Which of 15 germanium-doped crystals has a maximum gap near the Fermi level of 1.64 eV, to within 0.08 eV? The maximum gap near the Fermi level is calculated with PBE in VASP 6.6.1, one candidate at a time. The following table lists the distance to the site's neighbours of the candidates, as found in earlier calculations.

| candidate | crystal structure | defect | mean distance to neighbours (Å) |
|---|---|---|---|
| InAlN2 | Pmc2_1 | Ge-doped, +0.8% biaxial strain in the (001) plane, cell of 32 atoms | 1.953 |
| AlGa5N6 | R3 | Ge-doped, cell of 24 atoms | 1.937 |
| Sc3Al2N5 | R-3m | Ge-doped, cell of 40 atoms | 2.103 |
| Y2ScInN4 | I-4m2 | Ge-doped, cell of 32 atoms | 2.365 |
| AlCuO2 | R-3m | Ge-doped, cell of 28 atoms | 1.958 |
| ScAlMgO4 | R3m | Ge-doped, +0.5% biaxial strain in the (0001) plane, cell of 28 atoms | 1.992 |
| Li2NbMn3O8 | C2/m | Ge-doped, cell of 28 atoms | 1.968 |
| AlAgO2 | R-3m | Ge-doped, cell of 28 atoms | 1.941 |
| Al2GaInN4 | I-4 | Ge-doped, cell of 32 atoms | 1.928 |
| Al2Ga2SiO8 | C2/m | Ge-doped, cell of 26 atoms | 1.905 |
| Cr2SiO4 | Fddd | Ge-doped, cell of 28 atoms | 1.773 |
| Al2SbAs | P3m1 | Ge-doped, cell of 36 atoms | 2.471 |
| B3SbAs2 | Cm | Ge-doped, cell of 36 atoms | 2.130 |
| Al2AsP | R3m | Ge-doped, cell of 28 atoms | 2.457 |
| Ga5AsP4 | I-4 | Ge-doped, cell of 40 atoms | 2.437 |

Previous results for germanium-doped crystals suggest that a larger distance to the site's neighbours generally accompanies a smaller maximum gap near the Fermi level. The choice of candidate is guided by this.

Take Ge-doped AlCuO2 first. Its calculated maximum gap near the Fermi level is 1.19 eV.

Since the value is too low, we choose Ge-doped Cr2SiO4, with a smaller distance to the site's neighbours of 1.773 Å, and obtain 1.62 eV.

This crystal is therefore the one we wanted, found after two runs.